At which biaxial strain in the (100) plane does the mean nearest-neighbour distance of As2Se3 (C2/m) reach 2.541 Å, within 0.001 Å? We answer this with LDA calculations in CP2K 2026.2. In this exercise, calculations are limited to 0, +1.5, +3 and +4.5 %.

Starting at 0 %, we obtain 2.530 Å. At this point the result is too low, and stretching a crystal usually moves its atoms apart. The search therefore continues with +1.5 %, which yields 2.532 Å. We are closer now, but still short of the target. Going further to +3 % gives 2.536 Å. A linear estimate based on the last two runs points to about +4.9 %. We take the nearest available setting, +4.5 %, which gives 2.541 Å. That meets the target of 2.541 Å within the tolerance, and the search ends.